Target band gap within crystals that contain antimony

The task is to find, among 12 crystals that contain antimony, one whose band gap is 1.207 eV within 0.040 eV. Calculations use r2SCANh in VASP, one crystal at a time. Structural relaxation used a different method, HSE06.

The mean atomic mass of each candidate is already known:

| candidate | structure | mean atomic mass (u) |
|---|---|---|
| MgSnSbP | I2_12_12_1 | 73.94 |
| SbNO | I2_12_12_1 | 50.59 |
| GaCdSbTe | R3m | 107.87 |
| Ga3Sb2As5 | Imm2 | 82.73 |
| CuAgSb2S4 | Pmn2_1 | 67.90 |
| Cu3AgSb4S8 | Pm | 65.13 |
| CuAg3Sb4S8 | Pm | 70.67 |
| CuSbS2 | Pnma | 62.36 |
| AlGa2Cd3Sb3Te3 | Cm | 104.31 |
| AgSbS2 | Pnma | 73.44 |
| Al2GaCd3Sb3Te3 | Cm | 100.75 |
| AlCdSbTe | R3m | 97.19 |

The choice is guided by earlier results for crystals that contain antimony: where the mean atomic mass is higher, the band gap is mostly smaller.

Cu3AgSb4S8 is run first and yields 1.564 eV. That is too high, so a crystal with a higher mean atomic mass is next: Ga3Sb2As5, at 82.73 u. It gives 1.201 eV. This crystal is the one looked for, found after two runs.